### Which share of Zn replaced by Mg yields the wanted band gap for ZnTe (zinc blende)

Runs with r2SCAN in VASP search for the share of Zn replaced by Mg that brings the band gap of ZnTe (zinc blende) to 2.83 eV, within 0.10 eV. At 0, 25, 50, 75 and 100 % a run is possible, and at no other setting.

Run one: 100 %, giving 3.10 eV. Already at an end of the range, the first run gave a value that is too high. That leaves settings on one side only. Next is 50 %, which gives 2.11 eV. The last two results, joined by a straight line, point to about 86 %. At 75 %, the closest setting, the value is 2.41 eV. With 75 % and 100 % adjacent and the target of 2.83 eV between their results, the search can go no further. Each misses the tolerance. The closer one is 100 %, giving 3.10 eV. A line through both results meets the target at about 90 %.

Listed here in chronological order are all the runs just described.

```
share replaced (%)  band gap (eV)
100                          3.10
50                           2.11
75                           2.41
```